I want the pressure at which the band gap of Au2S (Pn-3m) reaches 1.70 eV, within 0.01 eV. I calculate it with PBEsol in Quantum ESPRESSO. The available settings are 0, 1, 2 and 4 GPa, and nothing in between.

I start at 1 GPa. It gives 1.85 eV. Too high, direction unknown. I try 2 GPa and get 1.79 eV. The last two points, joined by a straight line, put the target near 3.5 GPa. Closest available: 4 GPa. It gives 1.70 eV. This is close enough to 1.70 eV. The search ends after three runs.